Among 16 crystals of space group Pmm2, one is sought with a mean nearest-neighbour distance of 2.00 Å, within 0.03 Å. Since each mean nearest-neighbour distance must be calculated with PET-OMat-S in UPET 0.3.1, the candidates are taken one by one. The candidates and their known mean atomic mass are as follows.

| candidate | mean atomic mass (u) |
|---|---|
| MnFe2Co7Pt2 | 81 |
| Ga2In3Pt3 | 134 |
| CoNiIrRuSi8 | 53 |
| TiAgIrMo | 111 |
| Ta3Mo5Si8 | 78 |
| AlGaAsN | 46 |
| NbVN2 | 43 |
| Ag5PdSn2 | 110 |
| Pt2Ir2WMo3 | 156 |
| CdHgS2 | 94 |
| Mg2Cd2Te3Se | 92 |
| NbNiSi2 | 52 |
| ZrHfTi2O8 | 41 |
| B3AsP2 | 28 |
| Co4NiCu5Pt2 | 84 |
| ZrTiMo2Si4 | 55 |

Earlier results for crystals of space group Pmm2 show that those with a higher mean atomic mass mostly have a larger mean nearest-neighbour distance. This guides the choice of the next candidate.

The first candidate is Pt2Ir2WMo3, and its mean nearest-neighbour distance comes out as 2.75 Å. Since the value lies above the target, ZrTiMo2Si4 follows, with its lower mean atomic mass of 55 u. It yields 2.56 Å. Too high. We move to a lower mean atomic mass and take B3AsP2, whose mean atomic mass is 28 u. The result is 1.99 Å. The result falls within the tolerance, and the search among the crystals stops here after three runs.